Screening crystals that contain tin for a given band gap

The task is to find, among 12 crystals that contain tin, a crystal whose band gap is 0.40 eV within 0.06 eV. Calculations with rVV10 in VASP 6.6.1 treat one candidate after another.

The table lists the formation energy of every candidate, taken from earlier calculations.

```
candidate            formation energy (eV/atom)
PtSiSnC (P3m1)                           0.1687
Ge3Sn5Te4 (Cm)                           0.0206
Ge5Sn2PbTe2Se6 (Cm)                     -0.2727
WSn3Te8 (P-6m2)                          0.0849
Ge4Sn4TeSe7 (Pm)                        -0.3292
Ca2TiSnO6 (P4mm)                        -2.8074
SnO (Cmce)                              -1.3483
SnPb3Te2Se2 (Pm)                        -0.4431
HfGe3Sn2O9 (P4mm)                       -1.7506
MoSnSe3S (P3m1)                         -0.2709
SnPbSeS (Pmn2_1)                        -0.5658
NbSiSnC (P3m1)                           0.5421
```

Previous work on crystals that contain tin shows that their formation energies and band gaps mostly move in opposite directions, which guides the selection. For WSn3Te8, calculated first, the result is 0.00 eV. The result is below the target. We turn to SnPbSeS, whose formation energy is lower at -0.5658 eV/atom, and obtain 0.38 eV. Its value matches the target of 0.40 eV within the tolerance, so this is the crystal the search looked for.